Locating a crystal with a set lattice parameter a among crystals of space group R-3m that contain tellurium

Which of 11 crystals of space group R-3m that contain tellurium has a lattice parameter a of 4.268 Å, within 0.008 Å? Candidates are run in turn with PET-MAD-S 1.6+D3(BJ) in UPET. The known mean atomic mass of each candidate is listed below.

```
candidate  mean atomic mass (u)
Bi2Te2S                   141.0
BTe                        69.2
Sb2Te3                    125.3
Sb8Te9                    124.9
Bi2TeI                    168.1
Bi2Te2Se                  150.4
Bi2Te3                    160.2
Sb2Te2Se                  115.5
PbBi6Te10                 161.0
Bi4Te3Se3                 145.6
Bi8Te9                    165.9
```

In earlier results for crystals of space group R-3m that contain tellurium, mean atomic masses and lattice parameters a mostly moved in the same direction: a higher mean atomic mass, a larger lattice parameter a. This trend guides the selection here.

Run 1: Bi8Te9, 4.396 Å.

Too high. Moving to a lower mean atomic mass, Bi2Te2Se (150.4 u) is calculated and yields 4.301 Å.

By a linear estimate the target corresponds to a mean atomic mass of about 145.0 u. The nearest remaining candidate, Bi4Te3Se3 (145.6 u), gives 4.273 Å.

The search ends here with this crystal. Total: three runs.